Calculations with PBEsol, run in GPAW, can tell us at which pressure the Fermi velocity of AlFe3 (Fm-3m) comes to 2.417 ×10⁵ m/s, within a tolerance of 0.010 ×10⁵ m/s. It helps to keep in mind that the calculations cover just 0, 2.5, 5 and 10 GPa, and nothing beyond these settings.

The first run, at 10 GPa, gives 2.195 ×10⁵ m/s. The first run already used a setting at one end of the available range, and its result came out too low. That leaves only settings on one side to try, so the next run uses 5 GPa. It gives 2.327 ×10⁵ m/s. Drawing a straight line through the two most recent results points to about 1.6 GPa. We take the closest setting, 2.5 GPa, and get 2.376 ×10⁵ m/s. Following a straight line through the latest two runs leads to roughly 0.4 GPa. At 0 GPa, the closest setting, the value is 2.419 ×10⁵ m/s. With this, the target of 2.417 ×10⁵ m/s is met within the tolerance, and no further runs are needed.